### Matching a wanted band gap within crystals that contain iodine

The task is to pick out, from 11 crystals that contain iodine, one with a band gap of 0.234 eV within 0.040 eV. The candidates are calculated singly with PW91 in Quantum ESPRESSO. All geometries come from an earlier relaxation with PBEsol.

Below is the mean atomic mass for every candidate, known before the search starts.

| candidate | structure | mean atomic mass (u) |
|---|---|---|
| Cs2SnI6 | Fm-3m | 127.3 |
| RbAuI3 | C2/m | 132.6 |
| CsRbSI3Br3 | R3m | 96.8 |
| Mg3CdI2N2 | Cmm2 | 58.4 |
| AlTlPt4P3I3 | P3m1 | 123.8 |
| Tl2Pt4P3I3 | P3m1 | 138.6 |
| Al2Pt4P3I3 | P3m1 | 109.0 |
| Rb2Au2IBr5 | P1 | 109.1 |
| RbAuI2Br | P-1 | 123.2 |
| Li2CuI3 | P-3m1 | 76.4 |
| RbAuIBr2 | P-1 | 113.8 |

Earlier results for crystals that contain iodine show that those with a higher mean atomic mass mostly have a smaller band gap. We use this to guide the choice.

The first candidate is Mg3CdI2N2, and it gives 1.043 eV. The result is above the target, so the next pick has a higher mean atomic mass. That is CsRbSI3Br3, with 96.8 u, and it gives 0.759 eV. The value is too high, so we went for RbAuI2Br, which has a higher mean atomic mass of 123.2 u. It gives 0.268 eV. This is the one we were looking for, found after three runs.